# Crystals that contain antimony with a given effective electron mass

Which of 13 crystals that contain antimony has an effective electron mass of 0.198 mₑ, within 0.010 mₑ? The effective electron mass is calculated for one candidate at a time with HSE06 in the unnamed plane-wave code. The table lists the band gap of each candidate as obtained in earlier calculations.

```
candidate      structure  band gap (eV)
AlGa3Sb3P           Pmm2          0.784
MgSb2O6             C2/m          3.280
InSb2BrO4         P4/mmm          1.849
Al6SbAs4P           P3m1          1.234
Ga3In5Sb8          I-4m2          0.317
Sb2SeO2           I4/mmm          0.538
SbNO          I2_12_12_1          2.598
Ga7InSb8           F-43m          0.559
Ga4GeSb2Se         I-42m          0.633
Al5Ga3Sb4As4          Cm          0.703
LuSbO4            I4_1/a          4.318
Ga5In3Sb8          I-4m2          0.371
Al2GaSbAs2          P3m1          0.651
```

For crystals that contain antimony, earlier results indicate that the effective electron mass mostly rises with the band gap: a larger band gap usually means a larger effective electron mass. This informs the selection.

LuSbO4 is taken first and gives 0.371 mₑ. The value is too high. SbNO is calculated next, because its band gap of 2.598 eV is smaller. The result is 0.457 mₑ. The result for SbNO moved away from the target, against the rule of thumb, so band gap is not the only factor. To lower the result, Sb2SeO2, with a smaller band gap of 0.538 eV, is calculated next: 0.196 mₑ. It is thus the crystal sought, found after three runs.